Biaxial strain in its plane required for a target electron affinity in Al2NCl (single layer)

For Al2NCl (single layer), the biaxial strain in its plane giving an electron affinity of 2.84 eV, within 0.01 eV, is located through PBE calculations in ABINIT 10.8.3. Only the following settings are available for runs: 0, +0.75, +1.5 and +3 %.

The first run, at 0 %, gives 2.90 eV.

The first run already used a setting at the end of the range, and its value came out too high. That leaves only the settings on one side of it, so the next run uses +1.5 %. It gives 2.84 eV. With this result inside the tolerance, the search ends. It took two runs.